We seek, among 11 crystals that contain aluminium, one with a volume per atom of 19.7 Å³ (tolerance 0.5 Å³). Candidates are calculated one by one with PBE in VASP.

Known values of mean atomic mass for the candidates:

| candidate | structure | mean atomic mass (u) |
|---|---|---|
| Al5Co3Ru2 | P4/mmm | 51 |
| Al3Ni5 | Cmmm | 47 |
| AlGa3Sb2 | P-4m2 | 80 |
| AlN | Fd-3m | 20 |
| CaZnAl5Si9 | P1 | 31 |
| Sc2AlN3 | P4/mmm | 26 |
| ScAl | rock salt | 36 |
| AlAs5 | P-3m1 | 67 |
| Al4Co3Ni | P4/mmm | 43 |
| Al3In2N5 | R-3m | 38 |
| BaAlH6 | P1 | 21 |

For crystals that contain aluminium, earlier results show the volume per atom is mostly larger where the mean atomic mass is higher. That points the way.

Candidate 1 is AlGa3Sb2, with a volume per atom of 24.8 Å³. The result is too high, so a crystal with a lower mean atomic mass comes next: AlAs5, with a mean atomic mass of 67 u. It gives 23.9 Å³. Too high. We therefore take Al5Co3Ru2, whose mean atomic mass is lower (51 u), and obtain 12.5 Å³. After three runs, the search ends without a match. The results and the guiding rule place the wanted mean atomic mass between 51 u and 67 u, but no remaining candidate lies within these bounds. Closest was AlAs5, with 23.9 Å³.